Target: a mean nearest-neighbour distance of 1.8155 Å, within 0.0300 Å. Candidates: 11 crystals that contain cobalt. Each is calculated in turn with PBE in Quantum ESPRESSO. The table lists the known mean atomic mass of each candidate.

\begin{tabular}{lrr}
\hline
candidate & structure & mean atomic mass (u) \\
\hline
CoCu2AuSn4 & P3m1 & 107 \\
FeCo2Pt2 & I4/mmm & 113 \\
TiCo3 & Cu3Au type & 56 \\
Nb2AlCo & F-43m & 68 \\
ZrCo2Si6 & I4/mmm & 42 \\
MnCoB2 & Pmn2\_1 & 34 \\
Cr2GaCo & Heusler & 58 \\
LaCo2B2 & I4/mmm & 56 \\
TiGaCoNi & P4mm & 59 \\
AlCo4SiO8 & F-43m & 30 \\
Mn2CoNi & Pmmm & 57 \\
\hline
\end{tabular}

Among crystals that contain cobalt, a higher mean atomic mass mostly goes with a larger mean nearest-neighbour distance. Earlier results show this. The search uses it as a guide.

The first candidate is Mn2CoNi. Its mean nearest-neighbour distance comes out as 2.4899 Å. Too high. The next pick is AlCo4SiO8, whose mean atomic mass is lower, at 30 u. It gives 1.8113 Å. Its value meets the target of 1.8155 Å within the tolerance. The search stops with this crystal.